## Matching a required density of states near the Fermi level within crystals that contain antimony

Which of 11 crystals that contain antimony has a density of states near the Fermi level of 0.18 states/eV per atom, within 0.02 states/eV per atom? Density of states near the Fermi level is calculated for one candidate at a time with PBE in SIESTA 5.4.2.

Mean atomic mass of the candidates, known in advance:

```json
[
  {"candidate": "GaIn2AuSb4", "structure": "R3m", "mean atomic mass (u)": 123},
  {"candidate": "Li2Au2Sn2Sb3As", "structure": "Fmm2", "mean atomic mass (u)": 109},
  {"candidate": "Mn2CoAgSb2", "structure": "R3m", "mean atomic mass (u)": 87},
  {"candidate": "InAu2SnSb2", "structure": "R3m", "mean atomic mass (u)": 145},
  {"candidate": "MnNiSb", "structure": "half-Heusler", "mean atomic mass (u)": 78},
  {"candidate": "Ca2TaSbO6", "structure": "P4/mmm", "mean atomic mass (u)": 48},
  {"candidate": "TaSbSe4", "structure": "Cmmm", "mean atomic mass (u)": 103},
  {"candidate": "Al2GaBSb4", "structure": "P3m1", "mean atomic mass (u)": 78},
  {"candidate": "BaPtSb", "structure": "P-6m2", "mean atomic mass (u)": 151},
  {"candidate": "LaSb", "structure": "rock salt", "mean atomic mass (u)": 130},
  {"candidate": "MnCrSb2", "structure": "P-3m1", "mean atomic mass (u)": 88}
]
```

The choice of the next candidate follows a trend seen in earlier results for crystals that contain antimony: a higher mean atomic mass mostly comes with a higher density of states near the Fermi level.

Candidate 1: InAu2SnSb2, result 0.43 states/eV per atom. Since the value is above the target, Li2Au2Sn2Sb3As is chosen for its lower mean atomic mass (109 u). Result: 0.19 states/eV per atom. This crystal fits the search, which ends after two runs.